# Matching a target elastic constant C33 within a set of crystals of space group I4/m

Which of 12 crystals of space group I4/m has an elastic constant C33 of 370 GPa, within 9 GPa? We calculate the elastic constant C33 with PBEsol in the unnamed code, one candidate at a time.

We start from the volume per atom of each candidate, which earlier calculations provide. The values are collected below.

```
candidate  volume per atom (Å³)
Co4W                     11.149
Zr5Se4                   21.428
Ti5Se4                   17.517
Ba2CaWO6                 14.546
Hf5Se4                   20.547
Sr2TiNbO6                12.329
ThIn4C4                  15.994
Pt4W                     15.001
Sc4AlN5                  10.646
Sc4GaN5                  10.858
Y4HfN5                   13.574
TaPt4                    15.340
```

To choose the next candidate, we use a trend seen in earlier results for crystals of space group I4/m: those with a larger volume per atom mostly have a lower elastic constant C33.

The first candidate is Sc4AlN5, and its elastic constant C33 comes out as 408 GPa. Since we are above the target, we move to a larger volume per atom and try Sr2TiNbO6, with a volume per atom of 12.329 Å³. This gives 360 GPa. A linear estimate gives a volume per atom of about 11.978 Å³ for the target. The nearest remaining candidate is Co4W (11.149 Å³), which gives 372 GPa. This lies within the tolerance of the target, so we have found our crystal.